### Strain along [010] under uniaxial stress needed for a given volume per atom in VSn3S8 (P2/m)

Question: at which strain along [010] under uniaxial stress does the volume per atom of VSn3S8 (P2/m) reach 21.076 Å³, within 0.010 Å³? Calculations with PBE+D3(BJ) in VASP answer it. Only the settings -2.4, -1.6, -0.8 and 0 % are available for runs.

At -1.6 % the first run gives 20.934 Å³.

0 % is chosen next, because the value is too low and stretching a crystal usually gives it more volume. It gives 21.072 Å³.

This lies within the tolerance of the target, so no further run is needed. Total: two runs.